Which of 8 crystals that contain niobium has a band gap of 3.393 eV, within 0.050 eV? To answer this, we calculate the band gap of one candidate after another with mBJ in VASP. The crystal structures used here had previously been relaxed with PBEsol. Each candidate's mean atomic mass is known already, and the table below lists it.

| candidate | structure | mean atomic mass (u) |
|---|---|---|
| Na2NbBiO6 | R3 | 44.39 |
| CsLiNb2O6 | R32 | 42.17 |
| K2TaNbO6 | R3m | 44.80 |
| Na2TaNbO6 | R3m | 41.58 |
| NaNbO3 | R3c | 32.78 |
| LiTaNbHO6 | R3 | 37.78 |
| KNaTaNbO6 | R3m | 43.19 |
| Na2NbNO6 | R32 | 24.89 |

The choice is guided by a tendency seen in earlier results for crystals that contain niobium: a higher mean atomic mass mostly goes with a smaller band gap.

We begin with Na2NbBiO6, for which the calculation gives 2.603 eV. As the result is too low, we proceed to LiTaNbHO6, whose mean atomic mass of 37.78 u is lower. The calculation gives 3.753 eV. A straight line through the last two results puts the target at a mean atomic mass of about 39.85 u. Of the remaining candidates, Na2TaNbO6 comes nearest (41.58 u), and it gives 3.398 eV. This crystal is therefore the one sought, and the search ends here.